For HBr (Cmc2_1), the biaxial strain in the (001) plane is varied until the minimum direct gap reaches 5.214 eV within 0.007 eV, with each run calculated by r2SCAN+D3(BJ) in GPAW. At settings other than -2.4, -1.2, 0, +1.2 and +2.4 %, no runs could be done.

The first run, at 0 %, gives 5.252 eV.
This lies above the target. To find out which way to go, a second run is made at -2.4 %, and it gives 5.182 eV.
A straight line through the last two runs reaches the target at about -1.3 %. The nearest available setting is -1.2 %, which gives 5.218 eV.
The difference from the target is within the tolerance, and the search was complete after three runs.